We looked for the strain along [010] under uniaxial stress that brings the minimum direct gap of GeSnO4 (Cmmm) to 2.74 eV (tolerance 0.01 eV), calculating with HSE06@PBE in GPAW 26.7.0. All structures were relaxed with PBEsol before these calculations. We can carry out calculations at -1.2, 0, +1.2 and +2.4 %, and at no other settings.

Starting at 0 %, we obtain 2.81 eV. That is too high, and one run does not show which way to go, so we tried +2.4 % next, which gives 2.68 eV. A straight line through the last two runs reaches the target at about +1.3 %. The nearest available setting is +1.2 %, which gives 2.74 eV. That falls within the tolerance, which ends the search after three runs.